**The density of CsCu2Cl3 (Cmcm) as a function of biaxial strain in the (001) plane**

We seek the biaxial strain in the (001) plane for which the calculated density of CsCu2Cl3 (Cmcm) equals 3.79 g/cm³ within 0.01 g/cm³. All runs use r2SCAN in VASP 6.6.1. The setting can take only the values 0, +1.5, +3 and +4.5 %, and each run uses one of these.

A first calculation at 0 % gives 3.86 g/cm³. Result so far: too high. Physical basis for the next step: stretching a crystal usually lowers its density. Next setting: +3 %, giving 3.72 g/cm³. A linear estimate gives about +1.5 %. The next run uses the nearest available setting, +1.5 %, and yields 3.79 g/cm³. This is within the tolerance, so the search ends.

All runs described above are collected in the following table in the order of execution.

| strain (%) | density (g/cm³) |
|---|---|
| 0 | 3.86 |
| 3 | 3.72 |
| 1.5 | 3.79 |